This entry searches 9 films that contain indium for a surface energy of 0.5 J/m², within 0.1 J/m². Each candidate is calculated in turn with r2SCAN in the unnamed code. Below is the mean nearest-neighbour distance for every candidate. These values were calculated earlier.

| candidate | crystal structure | film | mean nearest-neighbour distance (Å) |
|---|---|---|---|
| CrIn2TeO8(010) | Cmmm | 3.4 Å | 1.9660 |
| MgIn3(100) | I4/mmm | 9.2 Å | 3.1993 |
| GaInP2(110) | Pmn2_1 | 3.6 Å | 2.3188 |
| Sc6In2O(111) | Fm-3m | 15.4 Å | 2.4296 |
| Sc4InN5(100) | C2/m | 4.6 Å | 2.0031 |
| Al2In2CoAu(11-20) | R-3m | 6.3 Å | 2.4866 |
| MgAlInO4(11-20) | R3m | 5.0 Å | 1.8955 |
| Ga3In3Sb2As4(010) | Cm | 12.8 Å | 2.5394 |
| GaInF6(11-20) | R-3 | 12.9 Å | 1.8889 |

Earlier results for films that contain indium show that a larger mean nearest-neighbour distance mostly goes with a lower surface energy. This guides the choice of candidates. First candidate: CrIn2TeO8(010), with a surface energy of 0.9 J/m². This is too high. A crystal with a larger mean nearest-neighbour distance is next: Sc4InN5(100), with 2.0031 Å. It gives 3.5 J/m². The run for Sc4InN5(100) went the wrong way. The mean nearest-neighbour distance evidently does not settle the outcome by itself. Since the result is too high, the next candidate has a larger mean nearest-neighbour distance. This is MgIn3(100), at 3.1993 Å, and it gives 0.5 J/m². MgIn3(100) meets the target with 0.5 J/m².